We seek, among 11 crystals that contain tin, a crystal whose effective electron mass equals 0.20 mₑ to within 0.02 mₑ. Each candidate is computed in turn with PBEsol in VASP.

For each candidate, the minimum direct gap from earlier calculations is shown below.

```
candidate   structure  minimum direct gap (eV)
KSnAs          P6_3mc                      0.5
Mg2SiSnN4         I-4                      2.4
Ba2GeSnF12       C2/m                      5.2
ZrHfSnPbO6      F-43m                      2.0
SiGeSn2O8        Cmmm                      1.4
CdHgSn2Te4         Cm                      0.6
SiGe2SnO8        Cmm2                      1.7
ScTaSn2O6      P4/mmm                      1.5
Li2CdSnS4       I-42m                      1.9
ZrSnS4            I-4                      1.5
Hf3SnO8          Fmm2                      3.8
```

The choice of candidates relies on a trend from earlier results for crystals that contain tin: a larger minimum direct gap mostly goes with a larger effective electron mass.

For SiGe2SnO8, the first candidate, the calculated effective electron mass is 0.25 mₑ. A smaller minimum direct gap is needed, and SiGeSn2O8 (1.4 eV) is calculated next, returning 0.23 mₑ. Following a straight line through the last two results points to a minimum direct gap of roughly 0.9 eV. The nearest candidate, CdHgSn2Te4 with 0.6 eV, gives 0.20 mₑ. The result matches the target of 0.20 mₑ, so this crystal is the one sought.